# Minimum direct gap among crystals that contain nitrogen

The task is to find, among 9 crystals that contain nitrogen, a crystal whose minimum direct gap is 1.25 eV to within 0.06 eV. The minimum direct gap is computed with WC in Quantum ESPRESSO 7.5, one crystal after another. Each crystal structure was first relaxed with PBEsol, and the calculations started from these geometries.

The mean atomic mass is already known for every candidate and is listed below.

| candidate | mean atomic mass (u) |
|---|---|
| Y2Sc2Al3N7 (Cm) | 31.91 |
| YScInN3 (Imm2) | 48.45 |
| Y2Sc2InN5 (R3m) | 45.26 |
| LaSc5GaN7 (Cm) | 37.96 |
| GaBN2 (P3m1) | 27.14 |
| YSc3Ga3N7 (R3m) | 37.93 |
| Y2ScGaN4 (P-42m) | 43.56 |
| Ti3Si3N8 (P-6) | 24.28 |
| Sc2Al3In2N7 (Cm) | 35.61 |

For crystals that contain nitrogen, earlier results suggest a simple rule: a higher mean atomic mass usually means a smaller minimum direct gap. We let this rule steer the search. Our first candidate, GaBN2, gives 3.31 eV. The value exceeds the target, so Y2Sc2InN5, with a higher mean atomic mass of 45.26 u, comes next and gives 1.23 eV. That makes it the crystal we set out to find.